Tuning the density of SiGeSn (P3m1) through the strain along [0001] under uniaxial stress

To find the strain along [0001] under uniaxial stress at which SiGeSn (P3m1) attains a density of 4.75 g/cm³, within 0.01 g/cm³, we performed a series of r2SCAN calculations with VASP. Since runs are possible only at -2.4, -1.2, 0, +1.2 and +2.4 %, the answer is restricted to these values.

We began at 0 %, where the calculation yields 4.72 g/cm³.
It is known that stretching a crystal usually lowers its density. As the current result was too low, this pointed to -2.4 % as the next setting, and the run there gave 4.79 g/cm³.
A straight line through the last two results reaches the target at about -1.0 %. The nearest available setting is -1.2 %, which gives 4.75 g/cm³.
This value lies within the tolerance, so the search was complete after three runs.